## Candidates from crystals that contain bismuth with a target mean nearest-neighbour distance

Which of 10 crystals that contain bismuth has a mean nearest-neighbour distance of 3.2305 Å, within 0.0500 Å? The mean nearest-neighbour distance is calculated for one candidate at a time with PBE in VASP.

Known values of mean atomic mass for the candidates:

| candidate | mean atomic mass (u) |
|---|---|
| TaCd2BiO6 (R-3) | 71.07 |
| BaReBi2 (I-4m2) | 185.38 |
| Cs2NaBiI6 (Fm-3m) | 125.92 |
| V3Al3Bi2Sb (C2) | 85.94 |
| In3BiO6 (R3) | 64.94 |
| EuBi2IO4 (P4/mmm) | 95.10 |
| InNi2Bi (Immm) | 110.30 |
| Ba2ZnBi2 (Ibam) | 151.60 |
| Hg2Bi (cubic Laves) | 203.39 |
| CuBi2O6 (P4_2/mnm) | 64.17 |

In earlier results for crystals that contain bismuth, the mean nearest-neighbour distance is mostly larger when the mean atomic mass is higher. This is used to choose the next candidate.

The search starts with EuBi2IO4, which gives 2.4683 Å. Too low. The next choice is BaReBi2, whose mean atomic mass is higher at 185.38 u. It yields 3.0667 Å. The value is below the target, so Hg2Bi comes next. Its mean atomic mass, 203.39 u, is higher, and its result is 3.2482 Å. The target value 3.2305 Å is met by this crystal, and the search stops.